Which of 11 films that contain gallium has an electron affinity of 3.60 eV, within 0.03 eV? To answer this, candidates are calculated one after another using HSE06@PBE in GPAW 26.7.0. The geometries used here are not relaxed with the same method as the properties. They come from an earlier relaxation with LDA.

The band gap of each candidate is known from earlier calculations and is listed below.

\begin{tabular}{lrrr}
\hline
candidate & crystal structure & film & band gap (eV) \\
\hline
GaIn2AsP2(010) & Imm2 & 18.3 Å & 1.6 \\
Ga3As2P(10-10) & – & 10 Å, P at the surface & 1.9 \\
LiGaO2(11-20) & R-3m & 4.3 Å & 3.7 \\
RbGaClF3(100) & – & 7 Å, Cl at the surface & 6.8 \\
GaAlN2(11-20) & P3m1 & 7.8 Å & 3.5 \\
Al2Ga2In2SbAs5(11-20) & – & 8 Å, Sb at the surface & 1.6 \\
GaAlSb2(11-20) & R3m & 8.6 Å & 1.1 \\
Al2Ga3P5(010) & Cm & 3.8 Å & 2.8 \\
AlGaInAs3(11-20) & – & 8 Å, As at the surface & 1.7 \\
Al2GaInO6(10-10) & P-3m1 & 8.2 Å & 3.4 \\
Ga2InAs3(100) & Imm2 & 8.1 Å & 1.6 \\
\hline
\end{tabular}

The choice is guided by earlier results for films that contain gallium, in which a larger band gap usually accompanies a smaller electron affinity.

The search starts with Ga2InAs3(100), which gives 3.64 eV. The result lies above the target. The next choice, AlGaInAs3(11-20), has a larger band gap of 1.7 eV and gives 3.77 eV. The result for AlGaInAs3(11-20) moved away from the target, against the rule of thumb, so the band gap is evidently not the only factor. The search continues. Since the result is above the target, Ga3As2P(10-10) is chosen next for its larger band gap of 1.9 eV. Its result is 3.60 eV. That matches the target of 3.60 eV to within tolerance, so this crystal is the one sought, found after three runs.